# Which of the crystals that contain ruthenium has the wanted degree of spin polarisation near the Fermi level

We look for a crystal among 11 crystals that contain ruthenium with a degree of spin polarisation near the Fermi level of 38.43 %. A deviation of up to 3.00 % is accepted. Each candidate is calculated separately with SIESTA 5.4.2 at the RPBE level. Before these calculations, all structures had been relaxed with PBEsol.

The mean atomic mass is already known for every candidate. It is listed below.

| candidate | mean atomic mass (u) |
|---|---|
| CoNiRu2 (P2/m) | 79.9 |
| Fe2PdRu (Pmmm) | 79.8 |
| V2FeRu (P4/mmm) | 64.7 |
| Co2RhRu (R-3m) | 80.5 |
| Al2FeRu (P4/mmm) | 52.7 |
| HfRuSn2O6 (P4/mmm) | 61.3 |
| VRuO3 (R32) | 40.0 |
| RuSnPb2O6 (I4/m) | 73.0 |
| Sr2NbRuO6 (I4/m) | 46.5 |
| RuRe (CsCl type) | 143.6 |
| Ta2FeRu (P4/mmm) | 129.7 |

In earlier results for crystals that contain ruthenium, candidates whose mean atomic mass is higher mostly have a degree of spin polarisation near the Fermi level that is lower. We rely on this when choosing. Candidate 1 is RuRe. It gives 7.14 %. Since the value is too low, we look for a lower mean atomic mass. Ta2FeRu has 129.7 u. It gives 37.69 %. This crystal meets the target of 38.43 % within the tolerance. We stop here, after two runs.